## Lattice parameter a of BPO4 (I-4) as a function of pressure

This search seeks the pressure at which the lattice parameter a of BPO4 (I-4) equals 4.23 Å within 0.01 Å, computed with PBEsol in VASP 6.6.1. The accessible settings are restricted to 0, 1.5, 3 and 4.5 GPa.

The run at 1.5 GPa returns 4.33 Å.

Because pressure usually shortens the lattice parameters, a value that is too high points to 4.5 GPa. It gives 4.23 Å. This satisfies the tolerance, and the search is complete after two runs.